### Screening films that contain tungsten for a target density of states near the Fermi level

Target: a density of states near the Fermi level of 0.745 states/eV per atom, within 0.020 states/eV per atom, among 11 films that contain tungsten. Candidates are calculated sequentially with PBEsol in the unnamed code. Each candidate's mean nearest-neighbour distance has already been calculated. The values are summarised in the table below.

| candidate | crystal structure | film | mean nearest-neighbour distance (Å) |
|---|---|---|---|
| W3Si4Ge2(010) | C2/m | 6.9 Å | 2.5333 |
| W6Mo(110) | C2/m | 13.0 Å | 2.6448 |
| TaWC(11-20) | P3m1 | 6.1 Å | 2.0836 |
| TiWSi2Ge2(110) | F222 | 6.2 Å | 2.4985 |
| VWO4(100) | Cmmm | 6.6 Å | 1.8539 |
| TiW2(100) | Fmmm | 7.8 Å | 2.5824 |
| TiWPC(11-20) | R3m | 7.8 Å | 2.1627 |
| WO2(110) | – | 10 Å, O at the surface | 1.9414 |
| Ta4WMo5(110) | P4/mmm | 4.5 Å | 2.6071 |
| Ta2W2CN3(11-20) | P3m1 | 4.4 Å | 2.0784 |
| W3Si5Ge(100) | Fmm2 | 4.6 Å | 2.5404 |

Among films that contain tungsten, a larger mean nearest-neighbour distance has mostly gone with a higher density of states near the Fermi level in earlier results. The search uses this to decide which candidate to try.

The calculation for TiW2(100), the first candidate, yields a density of states near the Fermi level of 0.967 states/eV per atom. As the value exceeds the target, a crystal with a smaller mean nearest-neighbour distance is chosen next. This is TiWSi2Ge2(110), at 2.4985 Å, and the result is 0.576 states/eV per atom. Linear estimate for the mean nearest-neighbour distance at the target: about 2.5348 Å. Nearest remaining candidate: W3Si4Ge2(010), at 2.5333 Å, giving 0.679 states/eV per atom. The result lies below the target. We therefore move to a larger mean nearest-neighbour distance and try W3Si5Ge(100) (2.5404 Å), which gives 0.740 states/eV per atom. This is the crystal the search was looking for, so it ends here.